At which biaxial strain in the (001) plane does the mean nearest-neighbour distance of TiSi (Cmmm) come to 2.6314 Å, give or take 0.0007 Å? We answer this with r2SCAN runs in the unnamed code. The available settings are limited to 0, +1.5, +3 and +4.5 %, and the answer must be sought among these.

We started at 0 % and got 2.6295 Å.

With the value too low and knowing that stretching a crystal usually moves its atoms apart, we step over to +1.5 %. That run gives 2.6328 Å.

This search ends without a match. The target, 2.6314 Å, lies between the results of the neighbouring settings 0 % and +1.5 %, and neither is close enough. +1.5 % comes nearest, giving 2.6328 Å. A linear estimate puts 2.6314 Å at roughly +0.9 %.